The elastic constant C44 of 11 crystals of the Cu3Au type is calculated one candidate after another with AM05 in SIESTA 5.4.2, until one is within 4.00 GPa of 96.45 GPa. Earlier calculations provide the mean nearest-neighbour distance for all candidates, as listed below.

```
candidate  mean nearest-neighbour distance (Å)
Ag3Au                                    2.883
Fe3Au                                    2.623
NaCd3                                    3.141
NaIn3                                    3.287
Cu3Au                                    2.625
Co3Au                                    2.573
Ni3Au                                    2.569
InAg3                                    2.948
Cu3Ag                                    2.618
NaSn3                                    3.327
NaPb3                                    3.460
```

Earlier results for crystals of the Cu3Au type show that those with a larger mean nearest-neighbour distance mostly have a lower elastic constant C44. This was used to guide the choice. The first calculation is for Ni3Au and gives 121.78 GPa. Too high a value calls for a larger mean nearest-neighbour distance. The next candidate, Cu3Au with 2.625 Å, gives 94.34 GPa. With this result the search is complete: this crystal is the one required.